### Adjustment of pressure for a prescribed maximum zone-centre phonon frequency without LO shift of PtSn (NiAs type)

For PtSn (NiAs type), the pressure is to be found at which the maximum zone-centre phonon frequency without LO shift equals 193.47 cm⁻¹ to within 1.00 cm⁻¹. The question is answered by calculations with PBEsol, using VASP 6.6.1. No settings other than 0, 2, 4 and 6 GPa were considered in the calculations.

At 0 GPa, the first run yields 190.43 cm⁻¹.

A value that was too low was obtained in the first run, which used one of the two extreme settings. The remaining candidates all lay on one side, and 2 GPa was taken next. The result was 195.46 cm⁻¹.

No setting met the tolerance. The target 193.47 cm⁻¹ lies between the results for the neighbouring settings 0 GPa and 2 GPa, but neither result falls within the tolerance. The closest result, 195.46 cm⁻¹, was obtained with 2 GPa. A linear interpolation between the two results reaches the target at about 1.2 GPa.